## Screening crystals that contain bromine by Debye temperature

We calculate the Debye temperature of 12 crystals that contain bromine one after the other with PBE in VASP 6.6.1, until a value lies within 3.00 K of 178.19 K.

The mean atomic mass of each candidate is known in advance:

| candidate | structure | mean atomic mass (u) |
|---|---|---|
| Na4BrF3 | Pm-3m | 28.61 |
| RbSnBr3 | cubic perovskite | 88.78 |
| Cs2IBr | P4/mmm | 118.16 |
| CsTlBr3 | cubic perovskite | 115.40 |
| Na3LiBr4 | P-43m | 49.44 |
| CsRb3H2Br2 | I4/mmm | 68.89 |
| CsHgIBr2 | P4/mmm | 124.04 |
| TlBr | rock salt | 142.14 |
| K2BrCl | P4/mmm | 48.39 |
| RbKBr2 | P4/mmm | 71.09 |
| Rb2PtBr6 | Fm-3m | 93.94 |
| CaMgAsBr | Pmm2 | 54.80 |

Among crystals that contain bromine, a higher mean atomic mass has mostly gone with a lower Debye temperature in earlier results, and the search uses this as a guide. Candidate 1, CsTlBr3, yields 110.81 K. That is too low, so a crystal with a lower mean atomic mass comes next: RbKBr2, with a mean atomic mass of 71.09 u. It gives 142.16 K. Too low. Next is Na3LiBr4, whose mean atomic mass is lower at 49.44 u. Result: 124.31 K. Against expectation, Na3LiBr4 moves the result away from the target. The mean atomic mass is therefore not the only factor, and further candidates follow. To bring the value up, Na4BrF3 is chosen for its lower mean atomic mass of 28.61 u. It yields 339.21 K. A straight line through the last two results puts the target at a mean atomic mass of about 44.22 u. Of the remaining crystals, K2BrCl comes nearest (48.39 u) and gives 178.22 K. With this result the crystal in question is found, after five runs.